The aim here is to find the share of Au replaced by Ag that gives Au (fcc) a lattice parameter a of 4.061 Å within 0.002 Å. All calculations were done with PBEsol in VASP 6.6.1. Only 0, 25, 50, 75 and 100 % can be used as settings.

Starting at 75 %, I obtain 4.055 Å. The first result lies below the target. To find out which way to go, I made a second run at 25 % and obtained 4.070 Å.

Drawing a straight line through the two most recent results puts the target at roughly 55 %. The nearest setting I can use is 50 %. It gives 4.061 Å. The value is within the tolerance, so the search was complete after three runs.

For reference, all of these runs are collected in the following table in the order I made them.

| share replaced (%) | a (Å) |
|---|---|
| 75 | 4.055 |
| 25 | 4.070 |
| 50 | 4.061 |